Biaxial strain in the (001) plane needed for a given volume per atom in Ag (C2/m)

Goal: find the biaxial strain in the (001) plane at which the volume per atom of Ag (C2/m) reaches 18.32 Å³, within 0.02 Å³. Calculations with rVV10 in VASP 6.6.1. The available settings are -2.4, -1.2, 0, +1.2 and +2.4 %, and no others can be run.

The first calculation, at 0 %, returns 18.14 Å³. Current result: too low. Because stretching a crystal usually gives it more volume, +1.2 % is the setting to try next. The run gives 18.25 Å³. The last two runs put the target at about +2.0 % on a straight line. The closest setting, +2.4 %, gives 18.32 Å³. This result is close enough to 18.32 Å³, and the search ends.